Here we have 8 films with (100) faces that contain oxygen, and we look for one with an electron affinity of 4.88 eV, within 0.10 eV. The electron affinity is calculated for one candidate at a time with PBE in CP2K. A different method, PBEsol, was used earlier to relax the crystal structures.

Earlier calculations give us the band gap of every candidate, listed here:

```
candidate,crystal structure,film,band gap (eV)
Li2ScInO4(100),I-4m2,10.6 Å,2.6
ScTaO4(100),Cmmm,10.0 Å,0.2
MgSiO3(100),C2/m,10.3 Å,3.1
AlInO3(100),C2/m,12.6 Å,2.6
TiSnO4(100),I-4m2,5.8 Å,2.1
HfGeO4(100),Cmmm,13.0 Å,1.1
SnSiO4(100),Pmn2_1,8.9 Å,0.4
TiO2(100),rutile,9.2 Å,2.4
```

To choose well, we use what earlier results show for films with (100) faces that contain oxygen, namely that a larger band gap mostly comes with a smaller electron affinity.

First we calculate Li2ScInO4(100) and get an electron affinity of 2.72 eV.

To bring the value up, we go to a crystal with a smaller band gap: HfGeO4(100), at 1.1 eV. This gives 6.90 eV.

If we draw a straight line through the last two results, the target falls at a band gap of about 1.8 eV. The closest remaining candidate is TiSnO4(100) (2.1 eV), which gives 4.28 eV.

Here the search comes to an end without a hit. To see why, look at the range: based on what we have computed and the rule behind the search, the band gap should sit between 1.1 eV and 2.1 eV. Every candidate still left lies outside it. Of the crystals we did compute, TiSnO4(100) came closest, with 4.28 eV.